### Finding the biaxial strain in the (10-10) plane at which GaInCu2O4 (P-3m1) reaches a given minimum direct gap

In this exercise we look for the biaxial strain in the (10-10) plane at which GaInCu2O4 (P-3m1) has a minimum direct gap of 0.79 eV, within 0.01 eV. The calculations are done with PBE in Quantum ESPRESSO 7.5. The setting cannot be varied freely here, because results can be obtained at -2, -1, 0, +1 and +2 % and at no other values.

The first run, at 0 %, gives 0.87 eV. This is too high, and a single run does not tell us which way to go, so we make a second run at +2 %. It gives 0.71 eV. From a linear estimate through the last two runs, the target should lie near +1.0 %. The closest setting on offer is +1 %, which gives 0.79 eV. The result lies within the tolerance, and the search for 0.79 eV is complete after three runs.